**Finding the biaxial strain in the (001) plane at which HfSiO4 (I4_1/amd) reaches a target minimum direct gap**

To find the biaxial strain in the (001) plane at which the minimum direct gap of HfSiO4 (I4_1/amd) is 5.457 eV, within 0.040 eV, I ran a series of calculations with OFR2 in VASP. Runs are possible only at -3, -1.5, 0, +1.5 and +3 %, so that is the set of settings to choose from.

At 0 %, the first calculation came out at 5.868 eV. This was above the target, but with only one run I could not tell which direction to take, so I tried -3 % next and got 6.134 eV. On a straight line through the previous two points the target falls at about +4.6 %. Taking the nearest setting, +3 %, gave 5.430 eV. Since this lies within the tolerance, the search was complete after three runs.